### A screen of crystals of four elements for a chosen density

Among 13 crystals of four elements, we looked for one with a density of 10.28 g/cm³, within 0.20 g/cm³. The density was calculated with PBE in VASP 6.6.1, candidate by candidate. For each candidate, the mean atomic mass was known in advance. The table gives it.

```
candidate           mean atomic mass (u)
TiCoNiCu (P4mm)                     57.3
MgCd2Sn3O6 (P3m1)                   58.4
ScAlBN3 (P3m1)                      20.8
Pd2RuMo3Si3 (P3m1)                  76.2
Y3Ti3Al2C2 (P4mm)                   48.8
NiPtRu6Si4 (Pm)                     81.0
Sr2NiTeO6 (C2/m)                    45.8
CoAgSO (R3m)                        53.7
BaSrMn2O6 (Fm-3m)                   43.1
Al8Te3Se2S3 (P4mm)                  53.3
MgZn3HgS5 (R3m)                     58.1
ZrHf2TiO8 (P2)                      52.0
TiTaNbC3 (P-3m1)                    59.6
```

For crystals of four elements, earlier data linked mean atomic mass and density. A higher mean atomic mass mostly came with a higher density. That guided which candidate we tried.

The search began with Y3Ti3Al2C2, which gave 4.32 g/cm³. This was too low. We picked NiPtRu6Si4, with a higher mean atomic mass of 81.0 u. The result was 10.19 g/cm³. That was within the tolerance, so this crystal was the one sought. No more crystals were tried.